A step-by-step screen of point defects in crystals that contain iodine for a wanted defect formation energy

The task is to pick out, from 10 point defects in crystals that contain iodine, one that has a defect formation energy of -2.446 eV within 0.200 eV. We calculate the defect formation energy for a single candidate at a time with SevenNet-l3i5+D3(BJ), run in SevenNet.

We can draw on earlier calculations here, since they give the maximum shift of a host atom of every candidate. The table that follows summarizes them.

| candidate | crystal structure | defect | max. shift of a host atom (Å) |
|---|---|---|---|
| LiIO3 | P6_3 | F interstitial, cell of 31 atoms | 1.503 |
| Cs2PtI6 | Fm-3m | Cs vacancy, cell of 35 atoms | 0.026 |
| SbSeI | Pnma | Se-on-I antisite, cell of 36 atoms | 0.313 |
| BaSrPI | R3m | Ba vacancy, cell of 27 atoms | 0.190 |
| KLiAgI3 | Pmm2 | K-on-Ag antisite, cell of 24 atoms | 0.549 |
| BaIF | P4/nmm | I vacancy, cell of 23 atoms | 0.107 |
| Pb2I3Br | P3m1 | Pb vacancy (next to 3 Br and 3 I), cell of 23 atoms | 0.266 |
| PI3 | R-3 | F interstitial, cell of 33 atoms | 1.210 |
| KNaI2 | R-3m | K vacancy, cell of 27 atoms | 0.084 |
| Ag5IO6 | R-3c | I-on-Ag antisite (6-fold site), cell of 24 atoms | 0.429 |

Earlier results for point defects in crystals that contain iodine show that those with a larger maximum shift of a host atom mostly have a lower defect formation energy, and we can use this to guide our choice. A first calculation for the K vacancy in KNaI2 gives 2.779 eV. Since the result is too high, the next candidate should have a larger maximum shift of a host atom. The F interstitial in PI3, at 1.210 Å, gives -2.489 eV. So this is the crystal we were looking for, with a result close enough to -2.446 eV. The search took two runs.